Density of MgS (rock salt) as a function of pressure

The pressure at which the density of MgS (rock salt) comes to 2.853 g/cm³, within 0.020 g/cm³, is sought. Calculations were performed with PBEsol in VASP. No settings other than 0, 5, 10 and 15 GPa were considered in the calculations.

The search is started at 0 GPa, where 2.696 g/cm³ is obtained. The next run used 10 GPa, which gave 2.987 g/cm³. This setting was chosen on the side indicated by physics, since pressure raises the density and the preceding value was too low. By a linear estimate from the last two runs, the target lies at about 5.4 GPa. The run is made at the nearest available setting, 5 GPa, and gives 2.853 g/cm³. The target 2.853 g/cm³ is thereby reached within the tolerance, and no further runs were made.